**Matching a wanted effective electron mass within crystals that contain antimony**

Among 13 crystals that contain antimony, one with an effective electron mass of 0.238 mₑ (tolerance 0.020 mₑ) is sought. Each candidate is calculated separately, HSE06 in VASP 6.6.1. From earlier calculations, the minimum direct gap of each candidate is known:

| candidate | structure | minimum direct gap (eV) |
|---|---|---|
| Ba2Ca2BiSbS | I4mm | 1.077 |
| Na2BiSbO4 | C2 | 2.210 |
| CsZnSb | P-6m2 | 1.147 |
| MgVSbO6 | Cm | 3.557 |
| ZnAlSbSe | R3m | 0.954 |
| CsNa2Sb | Heusler | 1.333 |
| B8SbAsP6 | Amm2 | 1.839 |
| Al6SbAs4P | P3m1 | 1.264 |
| ZnSiSbP | I2_12_12_1 | 1.110 |
| AlIn6Sb7 | R3 | 0.563 |
| ZnSiBiSb | I2_12_12_1 | 0.407 |
| Ba2BiSbO6 | R-3 | 4.003 |
| RbGaSbH | P3m1 | 1.378 |

Among crystals that contain antimony, a larger minimum direct gap has mostly gone with a larger effective electron mass in earlier results. The search uses this to pick candidates. The first candidate is CsNa2Sb. Its effective electron mass comes out as 0.287 mₑ. The result is too high. Moving to a smaller minimum direct gap, Al6SbAs4P at 1.264 eV gives 0.384 mₑ. Al6SbAs4P went the wrong way despite its minimum direct gap, so the minimum direct gap alone does not decide. Continuing. To bring the value down, Ba2Ca2BiSbS is chosen for its smaller minimum direct gap (1.077 eV). Result: 0.238 mₑ. This crystal matches the target within the tolerance, which ends the search after three runs.